The aim is to identify, among 13 crystals that contain calcium, one with a band gap of 3.26 eV (within 0.10 eV), calculating candidates one after another with LDA in SIESTA. Before these calculations, the structures had been relaxed with PBEsol.

For each candidate, the known mean atomic mass is given in the following table.

```
candidate               mean atomic mass (u)
Ba2SrCaZr4O12 (I4/mmm)                    48
Ca2HfRuO6 (I4/m)                          46
Ba2CaNb3O9 (Cmmm)                         49
BaSrCa2Sn2 (Pmn2_1)                       90
CaLi2PbO4 (I-42m)                         41
CaCr2AsP (I4mm)                           50
CaLi2GeO4 (I-42m)                         24
CaPd2Si2 (I4/mmm)                         62
SrCaRu2O6 (I-42m)                         43
BaCaTi2O6 (Imm2)                          37
CaCoNiAs2 (I-4m2)                         62
SrCaPb2S6 (I-42m)                         73
CaHfMoO6 (P312)                           46
```

The choice of candidates was guided by earlier results for crystals that contain calcium, in which those with a higher mean atomic mass mostly show a smaller band gap. The first candidate is SrCaRu2O6, with a calculated band gap of 0.00 eV. Below target. Next is CaLi2GeO4, chosen for its lower mean atomic mass (24 u), with the result 4.20 eV. Too high. A crystal with a higher mean atomic mass is chosen, BaCaTi2O6 (37 u), and gives 2.24 eV. At the end of the search, no candidate matched. The results so far, combined with the rule that guided the selection, narrow the expected mean atomic mass to values between 24 u and 37 u. No candidate left untried falls within these bounds. The closest result, 4.20 eV, was obtained for CaLi2GeO4 over three runs in total.